The aim is to find the share of S replaced by Te at which the maximum zone-centre vibration frequency of Cd3SeS2 (Cm) reaches 272.3 cm⁻¹, within 2.0 cm⁻¹. This is determined with PBE calculations in the unnamed plane-wave code. Runs are available at 0, 25, 50 and 75 % and at no intermediate or further settings.

The first run, at 75 %, gives 240.3 cm⁻¹. The first run used a setting at one end of the available range, and the result was too low. Only settings on one side are therefore left, and 50 % was run next. It gave 247.6 cm⁻¹. Continuing in the same direction to 25 % gives 263.0 cm⁻¹, as the previous step was too short. A linear estimate from the last two results gives about 10 %. The closest setting that can be used is 0 %, and it gives 270.9 cm⁻¹. Since this is close enough to 272.3 cm⁻¹, the search is complete.